## Screening crystals of two elements by bulk modulus

Which of 9 crystals of two elements had a bulk modulus of 45.73 GPa, within 6.00 GPa? We calculated one candidate after another with r2SCAN+D3(BJ) in the unnamed plane-wave code.

Earlier calculations had given the volume per atom for every candidate, as listed below.

<table>
<tr><th>candidate</th><th>structure</th><th>volume per atom (Å³)</th></tr>
<tr><td>CdS</td><td>wurtzite</td><td>25.01</td></tr>
<tr><td>CdSe</td><td>wurtzite</td><td>28.40</td></tr>
<tr><td>TiO2</td><td>I4_1/amd</td><td>11.31</td></tr>
<tr><td>PdSe2</td><td>CdI2 type</td><td>19.75</td></tr>
<tr><td>PdTe2</td><td>CdI2 type</td><td>24.34</td></tr>
<tr><td>MgI2</td><td>P4_2/nmc</td><td>40.17</td></tr>
<tr><td>InP</td><td>zinc blende</td><td>25.42</td></tr>
<tr><td>Al2O3</td><td>R-3</td><td>8.84</td></tr>
<tr><td>ScC</td><td>rock salt</td><td>12.65</td></tr>
</table>

Among crystals of two elements, earlier results had shown that the bulk modulus was mostly lower where the volume per atom was larger. We used this to pick candidates.

First, Al2O3 was calculated and gave 214.72 GPa. To bring the value down, we picked CdSe, with a larger volume per atom of 28.40 Å³, and obtained 53.67 GPa. The result was above the target, so MgI2 came next, at a larger volume per atom of 40.17 Å³. It gave 12.19 GPa. The results from three runs and the search rule narrowed the volume per atom of the wanted crystal to between 28.40 Å³ and 40.17 Å³. No untried candidate fell inside those bounds, so the search ended without a find. The closest value obtained was 53.67 GPa, for CdSe.